Calculations with PET-OMAD-S in UPET 0.3.1 were made for one candidate after another, to find among 9 crystals that contain potassium one with a transverse speed of sound of 1.29 km/s within 0.04 km/s. The candidates and their known values of mean atomic mass were as follows.

| candidate | structure | mean atomic mass (u) |
|---|---|---|
| KLuS2 | R-3m | 70 |
| Cs3KBr4 | Pm-3m | 95 |
| K2HgO2 | I4/mmm | 62 |
| KLiCdTe2 | I-4m2 | 83 |
| CsK3H4 | Pm-3m | 32 |
| K4HCl3 | Pm-3m | 33 |
| K6ZnCdH10 | I-42m | 23 |
| KC | I4_1/acd | 26 |
| K2AuP | Cmcm | 77 |

The choice of candidates followed earlier results for crystals that contain potassium, in which a higher mean atomic mass mostly came with a lower transverse speed of sound. The first candidate, K2AuP, gave a transverse speed of sound of 1.48 km/s. The value lay above the target. Cs3KBr4, with a higher mean atomic mass of 95 u, was calculated next and gave 1.29 km/s. This was the crystal that had been looked for, and the search ended.